Calculations with HSE03 in VASP are used to determine the thickness of a film with (001) faces at which the electron affinity of MgO (rock salt) equals 1.500 eV, within a tolerance of 0.006 eV. The geometries entering these calculations come from an earlier relaxation with PBEsol. The setup permits calculations at 6.3, 8.4, 10.5 and 12.6 Å, and no other values can be chosen.

The run at 10.5 Å serves as a starting point and gives 1.462 eV.

Too low so far. To find out which way the value moves, we try 8.4 Å and obtain 1.497 eV. This agrees with the target of 1.500 eV within the tolerance, which concludes the search after two runs.